The aim is to find which of 11 crystals that contain selenium has a minimum direct gap of 0.705 eV, to within 0.050 eV. The minimum direct gap is calculated for one candidate at a time with PBE in GPAW. All structures used here had previously been relaxed with PBEsol. Each candidate's mean atomic mass is available beforehand and is given in the table.

| candidate | structure | mean atomic mass (u) |
|---|---|---|
| Cd6Te3SeS2 | P31m | 100.03 |
| HgPb2Te2Se | P3m1 | 158.19 |
| MgZnSe2 | R-3m | 61.91 |
| ZnSe | wurtzite | 72.18 |
| ZnGa2Te2Se2 | C2 | 88.28 |
| Cd6TeSe2S3 | Cm | 88.02 |
| Cd3SeS2 | P31m | 80.05 |
| Zr3HfSe8 | P-43m | 90.33 |
| BeSe | zinc blende | 43.99 |
| Bi4Te3Se3 | C2 | 145.56 |
| Pb6SeS5 | C2/m | 123.54 |

Candidates are picked using a trend seen in earlier results for crystals that contain selenium, where a higher mean atomic mass mostly goes with a smaller minimum direct gap.

The search starts with BeSe, which gives 4.354 eV. Too high, so HgPb2Te2Se is chosen next for its higher mean atomic mass of 158.19 u. Its result is 0.699 eV. With this result the crystal sought has been found, and the search ends.